At which biaxial strain in the (001) plane does SiGe2SnO8 (P2/m) attain a volume per atom of 10.063 Å³, within a tolerance of 0.009 Å³? Calculations with MACE-MPA-0 in MACE are used to answer this. The set of admissible settings is restricted to -1, -0.5, 0, +0.5 and +1 %.

A first calculation is carried out at 0 %. It gives 9.990 Å³. With the value too low, the relation that stretching a crystal usually gives it more volume determines the side on which to continue. The run at +0.5 % returns 10.037 Å³. A straight line through the last two runs reaches the target at about +0.78 %. The nearest available setting is +1 %, which gives 10.084 Å³. The workflow reports no setting within the tolerance. The target of 10.063 Å³ falls between the results for the adjacent settings +0.5 % and +1 %. The smaller deviation occurs at +1 %, which gives 10.084 Å³, and a straight-line interpolation between the two results reaches the target at about +0.78 %.

The table below lists each of the runs described above in the sequence in which they were carried out.

| strain (%) | volume per atom (Å³) |
|---|---|
| 0 | 9.990 |
| 0.5 | 10.037 |
| 1 | 10.084 |